### On the pressure required for a given mean nearest-neighbour distance of Hf3TiO8 (Pmmm)

For Hf3TiO8 (Pmmm), the pressure is sought at which the mean nearest-neighbour distance equals 2.1351 Å within a tolerance of 0.0009 Å. The calculations are done with rev-vdW-DF2 in CP2K 2026.2. A run may be performed at each of the settings 0, 1.5, 3 and 4.5 GPa, but at no other setting.

The initial calculation at 0 GPa yields 2.1373 Å.

It is known that pressure usually brings the atoms closer together. As the value so far is too high, the next setting lies on the side this indicates, and the run at 3 GPa gives 2.1286 Å.

With the target bracketed by the runs at 0 GPa and 3 GPa, the next setting is 1.5 GPa, which lies in between. It yields 2.1327 Å.

The target of 2.1351 Å lies between the results for 0 GPa and 1.5 GPa, which are neighbouring settings, but neither result is within the tolerance. The closer of the two is 0 GPa, with 2.1373 Å. A straight line between the two results reaches the target at about 0.7 GPa.